Our question: at what share of S replaced by Se does the mean nearest-neighbour distance of Sb2S3 (R-3m) reach 2.79 Å, within 0.01 Å? We answer it with PBE+D3(BJ) calculations in VASP 6.6.1. The answer must come from the settings we can actually run. Those are 0, 16.7, 50, 83.3 and 100 %, and only those.

First try: 100 %. This gives 2.84 Å. We started at the extreme setting. The value was too high. So we can only move in one direction, and 83.3 % comes next. It gives 2.79 Å. This is close enough to the target of 2.79 Å. We stop here.